### Screening crystals that contain oxygen for a given density

A density of 5.674 g/cm³, within 0.100 g/cm³, is sought among 11 crystals that contain oxygen. Candidates are calculated one after another with optB88-vdW in SIESTA. The table below gives the known mean atomic mass of every candidate.

| candidate | structure | mean atomic mass (u) |
|---|---|---|
| NaLiAl2O4 | C222_1 | 18.5 |
| Hf3GeO8 | Cm | 61.3 |
| Sr2TiTaO6 | P4/mmm | 50.0 |
| InAgO | Pma2 | 79.6 |
| ZnGe2SnO5 | P3m1 | 45.5 |
| Ti2SeSO | P-6m2 | 44.6 |
| HfPbO3 | P4mm | 86.7 |
| Ta2O5 | I4/mmm | 63.1 |
| NaLaTa2O6 | Fm-3m | 62.0 |
| ZnCdO2 | P4/mmm | 52.4 |
| AlAgMo2O8 | P2/c | 37.9 |

For crystals that contain oxygen, earlier results link a higher mean atomic mass with a higher density in most cases. The choice of the next candidate followed this rule.

The search begins with ZnGe2SnO5, which gives 5.069 g/cm³. This lies below the target. A higher mean atomic mass is needed. ZnCdO2 has 52.4 u and gives 7.356 g/cm³. The result is too high. The next crystal, Sr2TiTaO6, has a lower mean atomic mass of 50.0 u. It yields 6.499 g/cm³. Of the values computed in three runs, the one for ZnGe2SnO5 (5.069 g/cm³) came closest. By those results and the search rule, the wanted crystal should have a mean atomic mass between 45.5 u and 50.0 u. No untried candidate falls there, so the search ends without a result.